## The longitudinal speed of sound across crystals of the Cu3Au type that contain silver: a search for one value

Using r2SCAN in the unnamed plane-wave code, we calculate the longitudinal speed of sound of 8 crystals of the Cu3Au type that contain silver one at a time until one reaches 3.5 km/s, within 0.1 km/s. For each candidate, the table gives the known mean atomic mass.

```json
[
  {"candidate": "AgMo3", "mean atomic mass (u)": 98.93},
  {"candidate": "Ag3Pt", "mean atomic mass (u)": 129.67},
  {"candidate": "Cu3Ag", "mean atomic mass (u)": 74.63},
  {"candidate": "AgAu3", "mean atomic mass (u)": 174.69},
  {"candidate": "Ti3Ag", "mean atomic mass (u)": 62.87},
  {"candidate": "InAg3", "mean atomic mass (u)": 109.61},
  {"candidate": "CuAg3", "mean atomic mass (u)": 96.79},
  {"candidate": "Ag3Au", "mean atomic mass (u)": 130.15}
]
```

Earlier results for crystals of the Cu3Au type that contain silver show that those with a higher mean atomic mass mostly have a lower longitudinal speed of sound. We use this to guide the choice.

For AgAu3, our first candidate, the longitudinal speed of sound is 3.2 km/s. Too low. A lower mean atomic mass should help, so we try Ag3Au (130.15 u) and get 3.5 km/s. That value matches the target, 3.5 km/s, and the search ends after two runs.